Search over pressure for a target density in CaY2CrO6 (R-3)

Calculations with PET-OMat-S in UPET were run to find the pressure that brought the density of CaY2CrO6 (R-3) to 4.81 g/cm³ within 0.02 g/cm³. Runs were possible only at 0, 4, 8 and 12 GPa.

The starting point was 0 GPa. The result was 4.64 g/cm³.

Because pressure raises the density, and because the value so far was too low, the search continued with 4 GPa. This run gave 4.80 g/cm³.

This was within the tolerance, and the search ended after two runs.